BaMoO4 (I4_1/a): adjusting the pressure to obtain a set band gap

This search looked for the pressure that gave BaMoO4 (I4_1/a) a band gap of 3.924 eV, within 0.005 eV. The band gap was calculated with PBEsol, using VASP 6.6.1. Because runs were possible at 0, 3, 6 and 12 GPa only, the search was restricted to this set of settings.

A first run was made at 0 GPa. It gave 4.019 eV. With the first result too high at the outermost setting, only one direction was left to search. I then ran 3 GPa, and it gave 4.016 eV. The last step had not gone far enough, although the direction was correct. The next run, at 6 GPa, gave 3.990 eV. From a straight line through the two most recent runs, the target lay at about 13.6 GPa. The next run was made at 12 GPa, the nearest available setting, and gave 3.924 eV. This was within the tolerance of the target, so the search ended.